Using GPAW 26.7.0 and PBE, we sought the share of Pt replaced by Ga at which the density of states near the Fermi level of Pt4Ir (I4/m) comes to 0.97 states/eV per atom, with a tolerance of 0.03 states/eV per atom. The calculations are limited to 0, 4.17, 6.25 and 25 %.

The first run, at 0 %, gives 1.47 states/eV per atom. Since the first run was already at an end of the range and came out too high, all remaining settings lie on one side. 6.25 % is next and gives 1.29 states/eV per atom. A linear estimate from the last two runs puts the target at about 17.4 %, so we run the closest setting, 25 %, and get 0.96 states/eV per atom. That matches 0.97 states/eV per atom within tolerance, so the search stops here, after three runs.

The full sequence of runs is given below.

<table>
<tr><th>share replaced (%)</th><th>DOS within 0.4 eV of the Fermi level (states/eV per atom)</th></tr>
<tr><td>0</td><td>1.47</td></tr>
<tr><td>6.25</td><td>1.29</td></tr>
<tr><td>25</td><td>0.96</td></tr>
</table>